## Search among crystals of three elements for a given Young's modulus

Target: Young's modulus of 132 GPa, within 10 GPa, among 12 crystals of three elements. Method PET-OMat-S, program UPET, one candidate per run.

The mean nearest-neighbour distance of each candidate, taken from earlier calculations, is listed below.

```
candidate          mean nearest-neighbour distance (Å)
Li2IBr (P4/mmm)                                  2.878
Bi2TeSe (R-3m)                                   3.113
Al6PN5 (Cm)                                      1.939
InNi2Cu (Amm2)                                   2.555
Zr3TiN4 (Pm-3m)                                  2.264
ZrCoH2 (Cmmm)                                    1.955
Pt8Si3Ge (I4/mmm)                                2.492
BaCd2Sb2 (P-3m1)                                 3.067
Fe3NiSi2 (Amm2)                                  2.383
Al6PN5 (P3m1)                                    1.940
MnNi2Sb (Heusler)                                2.620
Zr4VN5 (R-3m)                                    2.241
```

Earlier results for crystals of three elements show that those with a larger mean nearest-neighbour distance mostly have a lower Young's modulus. This trend, which holds for crystals of three elements, was used to guide the choice.

For Fe3NiSi2, taken first, the Young's modulus is found to be 145 GPa.

Since the result is too high, InNi2Cu follows, its mean nearest-neighbour distance being larger at 2.555 Å. It gives 128 GPa.

This crystal is the one sought, and the search ends here.